We want a crystal with a band gap of 1.23 eV, within 0.30 eV, from a list of 12 crystals with the rock-salt structure. Method: HSE06, program: Quantum ESPRESSO 7.5, one candidate per run. The crystal structures were relaxed beforehand with PBE. The candidates with their known mean atomic mass:

\begin{tabular}{lr}
\hline
candidate & mean atomic mass (u) \\
\hline
LiF & 13 \\
YN & 51 \\
ScN & 29 \\
NaBr & 51 \\
LuN & 94 \\
AlN & 20 \\
KH & 20 \\
BaO & 77 \\
NaF & 21 \\
LiBr & 43 \\
MgO & 20 \\
NaH & 12 \\
\hline
\end{tabular}

Earlier work on crystals with the rock-salt structure suggests a rule of thumb: where the mean atomic mass is higher, the band gap is mostly smaller. We follow it here.

We started with AlN. Its band gap comes out at 5.83 eV. The last result is above the target, so the search moves to a higher mean atomic mass. YN, with 51 u, gives 1.08 eV. So this crystal is the one the search was after. Done after two runs.